Question: at which pressure does the density of GeO (Cmc2_1) reach 5.440 g/cm³, within 0.030 g/cm³? We answer this with rev-vdW-DF2 calculations in VASP. Only the settings 0, 1, 2 and 4 GPa are available for runs.

At 2 GPa, the first calculation gives 5.209 g/cm³. The last result is too low. The relevant physics is that pressure raises the density. 4 GPa lies on the side this suggests. Its result is 5.441 g/cm³. This matches 5.440 g/cm³ within the tolerance. No further runs are needed.